At which biaxial strain in the (001) plane does the mean nearest-neighbour distance of Ba3ZrTi2O9 (P4mm) reach 2.173 Å within 0.001 Å? Determined by calculations with PBEsol in VASP 6.6.1. Runs are possible only at 0, +0.75, +1.5 and +2.25 %.

Starting at 0 %, the result is 2.145 Å. It is known that stretching a crystal usually moves its atoms apart. With the value too low, this favours +0.75 %, which gives 2.160 Å.

By a straight line through the last two runs, the target lies at about +1.40 %. Run at +1.5 %, the nearest available: 2.167 Å. A straight line through the last two results points to about +2.14 %. The nearest setting, +2.25 %, gives 2.173 Å. That matches 2.173 Å within tolerance, and the search stops here, after four runs.